**Finding a crystal with a given formation energy among crystals of space group R3 that contain oxygen**

We seek, among 14 crystals of space group R3 that contain oxygen, a crystal with a formation energy of -1.68 eV/atom. A deviation of 0.07 eV/atom is accepted. Each candidate is calculated separately with LDA, using CP2K 2026.2.

Each candidate is listed with its mean atomic mass, which is known beforehand.

| candidate | mean atomic mass (u) |
|---|---|
| Ag2BiPO6 | 55.17 |
| AlBi3O6 | 74.99 |
| ZrMn2PbO6 | 50.43 |
| ScAlSnPbO6 | 49.38 |
| Ag2BiAsO6 | 59.56 |
| ScAlBi2O6 | 58.59 |
| ScFeBiSbO6 | 52.75 |
| Al3GaO6 | 24.67 |
| Ag2BiSbO6 | 64.25 |
| YGa2InO6 | 43.92 |
| ZnCdSn2O6 | 51.12 |
| Mg5ZnO6 | 23.57 |
| CdBiO3 | 73.88 |
| TiZnCdSnO6 | 44.04 |

Earlier results suggest a rule that holds for crystals of space group R3 that contain oxygen. Where the mean atomic mass is higher, the formation energy is mostly higher as well. We follow this rule in choosing candidates.

The starting candidate is Ag2BiSbO6. The value obtained is -0.82 eV/atom. This is too high. The next candidate should have a lower mean atomic mass. We take TiZnCdSnO6, with a mean atomic mass of 44.04 u. It gives -2.12 eV/atom. The last two results define a straight line. It reaches the target at a mean atomic mass of about 50.88 u. Among those left, ZnCdSn2O6 is closest, at 51.12 u, and gives -1.65 eV/atom. The search is complete after three runs. This is the crystal sought.